We looked for the biaxial strain in the (001) plane that brings the volume per atom of MnNiF4 (Cmmm) to 11.94 Å³, with a tolerance of 0.02 Å³, using PBEsol in Quantum ESPRESSO. Our choice was restricted to the settings we could actually run, which were 0, +0.8, +1.6 and +2.4 %.

At 0 %, the result is 11.76 Å³. Since stretching a crystal usually gives it more volume and our value was too low, it made sense to try +1.6 % next. That run gave 11.95 Å³.

This meets the target of 11.94 Å³ within the tolerance, which ends the search. To hit 11.94 Å³ exactly, interpolation between the runs suggests a setting of about +1.516 %.